**Screening crystals that contain sulfur for a chosen formation energy**

Which of 13 crystals that contain sulfur reaches a formation energy of -0.63 eV/atom, within 0.05 eV/atom? Each candidate is calculated in turn with PBEsol in VASP.

The candidates and their known mean atomic mass are these:

| candidate | mean atomic mass (u) |
|---|---|
| Zn2GaAgS4 (Pmn2_1) | 55 |
| RuTeS (Cm) | 87 |
| Zr2HfSnS2O6 (Fmm2) | 53 |
| NiPbS2 (P-3m1) | 83 |
| Sb2PS2 (C2/m) | 68 |
| MgCd4S5 (I-4) | 63 |
| Cd4Te2SeS (P-42m) | 102 |
| ZnCd3S4 (Pm) | 66 |
| K6HS2Cl (C2) | 34 |
| NaFeS2O8 (C2/m) | 23 |
| WSnS5 (C2) | 66 |
| ZrSnSe2S2 (Cc) | 72 |
| Sr2VSnS6 (P-3m1) | 54 |

Among crystals that contain sulfur, a higher mean atomic mass has mostly come with a higher formation energy in earlier results, which guides the selection.

The first candidate is Sb2PS2, with a formation energy of -0.18 eV/atom. Since the result lies above the target, the next candidate should have a lower mean atomic mass. The choice is Zr2HfSnS2O6 (53 u), giving -2.56 eV/atom. Since the result is too low, ZnCd3S4 is taken next, with its higher mean atomic mass of 66 u. It gives -0.65 eV/atom. With this value inside the tolerance, the search is complete after three runs.